### Longitudinal speed of sound across crystals that contain oxygen

The question is which of 12 crystals that contain oxygen has a longitudinal speed of sound of 10.450 km/s, within 0.200 km/s. I calculated the longitudinal speed of sound for one candidate at a time, with N12 in VASP 6.6.1. Each candidate's volume per atom is known from earlier calculations, as follows:

```
candidate                  volume per atom (Å³)
MgSiO3 (R3c)                               8.18
Rb2KTaNb2O9 (P3m1)                        13.11
PbO (rock salt)                           17.53
BaO (rock salt)                           20.80
MgTiO3 (R3c)                               9.98
BaGeO3 (cubic perovskite)                 11.85
Rb2KNb3O9 (P3m1)                          13.24
BaSiO3 (cubic perovskite)                 10.62
BaTiO3 (cubic perovskite)                 12.47
BaSrTi2O6 (R3m)                           12.26
Mg2ZnCdO4 (R-3m)                          10.15
BaTiO3 (R3m)                              12.76
```

Among crystals that contain oxygen, a larger volume per atom mostly goes with a lower longitudinal speed of sound. That is what earlier results show. It guided my choice here.

The search began with BaSiO3. That gives 7.598 km/s. This falls short. MgSiO3 has a smaller volume per atom, 8.18 Å³, so I tried it next. It gives 10.479 km/s. That settles it, after two runs in total.